There are 11 crystals that contain gallium to choose from. The aim is an elastic constant C33 of 536 GPa, within 20 GPa. Candidates are calculated one after the other with HSE06 in the unnamed plane-wave code.

For each candidate, earlier calculations provide the mean nearest-neighbour distance. The table collects these values.

| candidate | structure | mean nearest-neighbour distance (Å) |
|---|---|---|
| GaIn4N5 | R-3m | 2.2668 |
| GaNi5P | P4/mmm | 2.2949 |
| Sc4GaN5 | R-3m | 2.2102 |
| BaMgGa3 | I-4m2 | 2.8504 |
| GaPd5P | P4/mmm | 2.5006 |
| AlGaAg2O4 | R-3m | 1.9943 |
| AlGaAu2O4 | R-3m | 1.9931 |
| LiGaSe2 | I-42d | 2.4500 |
| GaIrO4 | I4_1md | 1.9130 |
| AlGaCu2O4 | R-3m | 1.8806 |
| Ga2SiS | I-42d | 2.4004 |

Within crystals that contain gallium, crystals with a larger mean nearest-neighbour distance mostly show a lower elastic constant C33. This comes from earlier results. It guides which candidate we try. First, GaIn4N5 is calculated. Its elastic constant C33 is 405 GPa. Since the result is too low, the next candidate has a smaller mean nearest-neighbour distance. It is AlGaAg2O4, whose mean nearest-neighbour distance is 1.9943 Å. The calculation gives 474 GPa. The value is too low. We therefore choose a crystal with a smaller mean nearest-neighbour distance. That crystal is AlGaCu2O4, with 1.8806 Å. It gives 542 GPa. The result lies within the tolerance. So this is the crystal sought.